### Screening crystals of two elements for a target transverse speed of sound

This search identifies, among 12 crystals of two elements, a crystal whose transverse speed of sound equals 2.54 km/s within 0.08 km/s, calculating one candidate at a time (SevenNet-0, SevenNet 0.13.0). From earlier calculations, the candidates have the following volumes per atom:

| candidate | structure | volume per atom (Å³) |
|---|---|---|
| FeB2 | P6/mmm | 7.18 |
| Ta2Co | I4/mcm | 15.61 |
| Ag3W | Cu3Au type | 17.61 |
| BN | zinc blende | 5.93 |
| ScSb | rock salt | 25.85 |
| HfO2 | rutile | 12.72 |
| Ge11Sn | Cm | 24.80 |
| PdSb3 | Im-3 | 27.03 |
| CoGe2 | fluorite | 15.22 |
| NbP | I4_1md | 16.20 |
| Ni4N | R-3m | 9.86 |
| NiPt | P4/mmm | 13.38 |

The choice is guided by earlier results for crystals of two elements: those with a larger volume per atom mostly have a lower transverse speed of sound. For BN, the first candidate, the transverse speed of sound is 8.27 km/s. To lower the result, the next candidate has a larger volume per atom: ScSb at 25.85 Å³, yielding 1.56 km/s. From a straight line through the last two points, the target lies at a volume per atom near 22.94 Å³. We calculate Ge11Sn (24.80 Å³) and obtain 1.40 km/s. Against the rule of thumb, the value for Ge11Sn moved away from the target. The volume per atom is therefore only a partial guide, and the search proceeds. Since the value lies below the target, we turn to Ag3W, whose volume per atom is smaller at 17.61 Å³. It gives 1.67 km/s. Since the value lies below the target, we turn to CoGe2, whose volume per atom is smaller at 15.22 Å³. It gives 1.37 km/s. Contrary to the rule of thumb, CoGe2 moved the result away from the target. The volume per atom alone does not decide, and the search goes on. Since the value lies below the target, we turn to Ni4N, whose volume per atom is smaller at 9.86 Å³. It gives 2.55 km/s. This is the crystal sought, found after six runs.